A target formation energy among crystals that contain titanium

Which of 9 crystals that contain titanium reaches a formation energy of -3.0880 eV/atom, within 0.1000 eV/atom? We answer this with r2SCAN in the unnamed plane-wave code, calculating one candidate at a time.

The table below shows the volume per atom of each candidate, as found in earlier calculations.

| candidate | structure | volume per atom (Å³) |
|---|---|---|
| ZrTiSi3Ge | C222 | 15.770 |
| HfTi2VO8 | Pmm2 | 10.049 |
| ZrTiN2 | R3m | 13.590 |
| TiTaSi4 | F222 | 14.202 |
| TiAl2Co | Heusler | 13.675 |
| Ba3Ti2TaO9 | P4/mmm | 13.162 |
| Ti2CuRu | P4mm | 14.390 |
| Ti2AlW | P4_2/mmc | 15.950 |
| TiCu2Mo | P-6m2 | 13.948 |

This trend holds for crystals that contain titanium in earlier results: as the volume per atom gets larger, the formation energy mostly gets higher. It guides which candidate comes next. We start with TiCu2Mo, whose formation energy comes out as 0.2660 eV/atom. To bring the value down, the next candidate is HfTi2VO8, with a smaller volume per atom of 10.049 Å³. It gives -3.1020 eV/atom. This crystal meets the target, and the search ends.